Target lattice parameter b of VGaS4 (Cmmm): scan over pressure

At which pressure does the lattice parameter b of VGaS4 (Cmmm) come to 7.9894 Å, within 0.0200 Å? Runs with PBEsol in GPAW 26.7.0 were made to find out. Only the settings 0, 2.5, 5, 7.5 and 10 GPa were available for the runs.

The run at 0 GPa came first and gave 8.2644 Å. So far the value had been too high. It is known that pressure usually shortens the lattice parameters. On that basis 2.5 GPa was chosen next, and it gave 8.1497 Å. A straight line through the last two runs reached the target at about 6.0 GPa. The nearest setting available, 5 GPa, gave 8.0623 Å. A linear estimate from the last two runs put the target at about 7.1 GPa. The run was made at 7.5 GPa, the nearest available, and gave 7.9902 Å. At 7.5 GPa, with 7.9902 Å, the target was met after four runs.

The runs were made in the following order.

| pressure (GPa) | b (Å) |
|---|---|
| 0 | 8.2644 |
| 2.5 | 8.1497 |
| 5 | 8.0623 |
| 7.5 | 7.9902 |